For CaSnB2O6 (R-3), the pressure giving a lattice parameter a of 4.81 Å, within 0.01 Å, was sought. The runs used PBE in GPAW. Runs were available for 0, 4, 8, 12 and 16 GPa, and only for these.

Starting at 0 GPa, the calculation returned 4.91 Å. The value so far was too high. Because pressure usually shortens the lattice parameters, the next run used 4 GPa, which gave 4.88 Å.

Taking a straight line through the previous two runs, the target lay at about 13.3 GPa. 12 GPa was the nearest setting available and gave 4.83 Å. A straight line through the last two runs reached the target at about 15.2 GPa. The nearest available setting was 16 GPa, which gave 4.81 Å. Since this met the target within the tolerance, the search was complete after four runs.